Finding the strain along [001] under uniaxial stress at which B4AsP3 (I-42m) has the desired minimum direct gap

Runs with PBEsol in VASP were used to locate the strain along [001] under uniaxial stress at which the minimum direct gap of B4AsP3 (I-42m) equals 0.955 eV to within 0.020 eV. Calculations can only be done at -3, -2, -1 and 0 %.

Starting at -1 %, the result is 1.113 eV.

Too high, and one result says nothing about the direction. The next run, at -2 %, gives 0.948 eV. That result is within the tolerance of the target, which ends the search.